Here the task is to find the biaxial strain in the (001) plane that brings the mean nearest-neighbour distance of K3TaO8 (I-42m) to 1.8200 Å, with a tolerance of 0.0009 Å. The runs are done with PBEsol in the unnamed plane-wave code. My calculations are limited to the following settings: -1.5, -0.75, 0, +0.75 and +1.5 %.

To start, I take 0 % and get 1.8325 Å. I have a value that is too high. Because stretching a crystal usually moves its atoms apart, the next setting to try is -1.5 %, and it yields 1.8199 Å. The result lies within the tolerance of the target, so I am done after two runs. Interpolated between the runs, the setting for exactly 1.8200 Å comes to about -1.488 %.